At what biaxial strain in the (001) plane does the density of AlN (rock salt) reach 4.095 g/cm³, to within 0.008 g/cm³? We answer this with calculations using MEAM in LAMMPS. We can carry out runs at -3.6, -2.4, -1.2 and 0 % and at no other settings.

Starting at 0 %, we find 3.976 g/cm³.

So far the value is too low. Physics gives a clear hint here: stretching a crystal usually lowers its density. Following that hint, we move to -2.4 % and obtain 4.092 g/cm³.

This result lies within the tolerance, which completes the search.